The search looked for a minimum optical phonon frequency of 43 cm⁻¹, within 1 cm⁻¹, among 10 crystals of space group R-3m. Each candidate was calculated in turn in SIESTA at the vdW-DF-cx level.

Below, each candidate is listed with its bulk modulus, taken from earlier calculations.

<table>
<tr><th>candidate</th><th>bulk modulus (GPa)</th></tr>
<tr><td>K5ICl4</td><td>16.25</td></tr>
<tr><td>GaInBi2</td><td>50.85</td></tr>
<tr><td>Sb2Se3</td><td>35.46</td></tr>
<tr><td>Sb2Te3</td><td>46.77</td></tr>
<tr><td>HgPbTe2</td><td>49.88</td></tr>
<tr><td>Sb2S3</td><td>39.95</td></tr>
<tr><td>CaZnTe2</td><td>51.20</td></tr>
<tr><td>Ba2CuO2F</td><td>46.51</td></tr>
<tr><td>ScInN2</td><td>189.39</td></tr>
<tr><td>Cd2I3Cl</td><td>18.18</td></tr>
</table>

In earlier results for crystals of space group R-3m, those with a higher bulk modulus tended to have a higher minimum optical phonon frequency. Candidates were chosen with this in mind. For the first candidate, HgPbTe2, the result was 49 cm⁻¹. Since the value exceeded the target, the next candidate was Sb2Se3, with a lower bulk modulus of 35.46 GPa. Its result was 57 cm⁻¹. Contrary to the rule of thumb, Sb2Se3 gave a value further from the target. The bulk modulus alone did not decide the outcome. Since the value exceeded the target, the next candidate was K5ICl4, with a lower bulk modulus of 16.25 GPa. Its result was 40 cm⁻¹. A straight line through the last two results put the target at a bulk modulus of about 19.64 GPa. Of the remaining candidates, Cd2I3Cl came nearest, at 18.18 GPa, and it gave 43 cm⁻¹. With this result the crystal sought was found, and no further candidates were calculated.